## Screening crystals of space group P3m1 by maximum zone-centre phonon frequency without LO shift

Among 11 crystals of space group P3m1, I looked for one with a maximum zone-centre phonon frequency without LO shift of 301 cm⁻¹ to within 10 cm⁻¹, running PBE+D3 in GPAW 26.7.0 on one candidate after the other. Here is the mean atomic mass for all candidates, which was known beforehand.

| candidate | mean atomic mass (u) |
|---|---|
| Al4Se3S | 47.1 |
| Cd2SeS | 84.0 |
| In2AsP | 83.9 |
| Ga2AsP | 61.3 |
| AlGaSbAs | 73.3 |
| InBSbAs | 80.6 |
| ZnCdTe2 | 108.2 |
| GeSeS | 61.2 |
| ZnCdSe2 | 83.9 |
| Ga4Te3S | 86.7 |
| GaAlAs2 | 61.6 |

For crystals of space group P3m1, earlier results link a higher mean atomic mass to a lower maximum zone-centre phonon frequency without LO shift in most cases. This is used to pick the next candidate.

Starting with ZnCdTe2, the calculated maximum zone-centre phonon frequency without LO shift is 173 cm⁻¹. The result is below the target, so I moved to a crystal with a lower mean atomic mass, namely Ga4Te3S at 86.7 u. It gives 291 cm⁻¹. That result is within the tolerance of the target, so this is the crystal the search was after.